Finding the biaxial strain in the (001) plane at which GaBP2 (P-4m2) reaches a target Poisson's ratio

We now ask at which biaxial strain in the (001) plane the Poisson's ratio of GaBP2 (P-4m2) reaches 0.1950, to within 0.0010, and we answer this with calculations using PBEsol in Quantum ESPRESSO. The only settings at which we can run the calculation are 0, +1, +2 and +3 %.

At 0 %, the first calculation gives a value of 0.2116. A value that is too high at an end of the range tells us which way to go, since settings exist on one side only. The next step is +2 %, and this run gives 0.1952. That falls within the tolerance, so no further runs are needed, and the search is complete after two runs.